**Locating a crystal with a given maximum atomic spin moment among crystals of space group P-6m2**

For 11 crystals of space group P-6m2, a maximum atomic spin moment of 2.243 μB is sought, within 0.070 μB. One candidate at a time is calculated, using PBEsol in VASP. A separate method, PBE, was used earlier to relax the structures. For each candidate, density of states near the Fermi level has already been calculated. The results are given in the table.

```
candidate    DOS within 0.2 eV of the Fermi level (states/eV per atom)
Co3Cu5                                                            1.24
V2SeS                                                             0.85
ScCo4Si                                                           1.20
GaFe6Sn                                                           0.60
Mn2CdSb                                                           0.89
FeBC                                                              0.34
La2Mn2N3Cl3                                                       0.22
V3Fe3Sn2                                                          0.83
Fe3Mo3Sn2                                                         0.55
Mn6SnBi                                                           0.88
Mn2PbSb                                                           0.55
```

Earlier results for crystals of space group P-6m2 show that those with a higher density of states near the Fermi level mostly have a smaller maximum atomic spin moment. This is used to guide the choice.

The first candidate is V3Fe3Sn2. Its maximum atomic spin moment comes out as 2.024 μB. The value is too low. The next candidate, GaFe6Sn, has a lower density of states near the Fermi level (0.60 states/eV per atom). For it, 2.244 μB is obtained. The target of 2.243 μB is met by this crystal. The search stops here.